# Finding the strain along [110] under uniaxial stress at which TiO2 (I4_1/amd) reaches a given uniaxial stress

At what strain along [110] under uniaxial stress does the uniaxial stress of TiO2 (I4_1/amd) reach −1.66 GPa, to within 0.40 GPa? We answer this with calculations using SCAN in VASP. Only the settings -2, -1, +1 and +2 % are open to calculation, so the search proceeds over this list alone.

Our first run is made at +2 %, and it gives 3.73 GPa. So far the value is too high. Since more stretching needs more tensile stress, the next setting should lie on the side that corrects this, and we therefore try −1 %, which gives −1.88 GPa. This falls within the tolerance, and with it the search ends after two runs in all.